To find which of 12 films that contain silver has a maximum atomic spin moment of 2.41 μB within 0.07 μB, calculations with PBEsol in the unnamed code were carried out candidate by candidate.

For each candidate, the mean nearest-neighbour distance is known from previous calculations and is shown in the table below.

| candidate | crystal structure | film | mean nearest-neighbour distance (Å) |
|---|---|---|---|
| Co2CuAg(010) | Cm | 6.5 Å | 2.3954 |
| CoCu2Ag(11-20) | P-6m2 | 3.9 Å | 2.4347 |
| Al2Co3Ag(001) | – | 12 Å, Ag at the surface | 2.4436 |
| Fe3Co5Ag2(110) | – | 10 Å, Ag at the surface | 2.3820 |
| CoCuAg(11-20) | P3m1 | 4.0 Å | 2.4337 |
| Ni2CuAg2(100) | – | 8 Å, Cu at the surface | 2.4859 |
| CoCuAg2(010) | C2/m | 6.7 Å | 2.4892 |
| CeYAg2Se4(100) | C2/m | 18.5 Å | 2.7369 |
| Fe2Ag3(001) | – | 10 Å, Fe at the surface | 2.7193 |
| CoCu3Ag(100) | – | 7 Å, Ag at the surface | 2.4635 |
| Ba2CoAg2Se2O2(100) | I4/mmm | 6.0 Å | 2.3718 |
| NaCr2Ag3O4(10-10) | – | 10 Å, Na at the surface | 2.0326 |

For films that contain silver, earlier results indicate that the maximum atomic spin moment is mostly smaller where the mean nearest-neighbour distance is larger. This was taken into account when the candidates were chosen.

1. First, CoCu3Ag(100) was calculated, yielding a maximum atomic spin moment of 1.56 μB.
2. Too low a result led to the choice of a crystal with a smaller mean nearest-neighbour distance, namely Ba2CoAg2Se2O2(100) (2.3718 Å), which yielded 2.20 μB.
3. As the value fell short of the target, NaCr2Ag3O4(10-10), whose mean nearest-neighbour distance is smaller at 2.0326 Å, was calculated next and gave 2.39 μB.

This crystal is thus the one that was looked for, and no further candidates were calculated.